### Ge2Pb2Te3Se3 (Cm): finding the right biaxial strain in the (001) plane for a target in-plane stress

Here's the question. At what biaxial strain in the (001) plane does the in-plane stress of Ge2Pb2Te3Se3 (Cm) reach −0.983 GPa, within 0.090 GPa? We answer it with rVV10 calculations in the unnamed plane-wave code. We can't pick any setting we like. We can run at -3, -1.5, +1.5 and +3 %, and only there.

Let's begin at −1.5 %. We get −0.518 GPa. Our value is too high. Because more stretching needs more tensile stress, the next step is −3 %. It gives −0.959 GPa. That is within the tolerance. We stop here.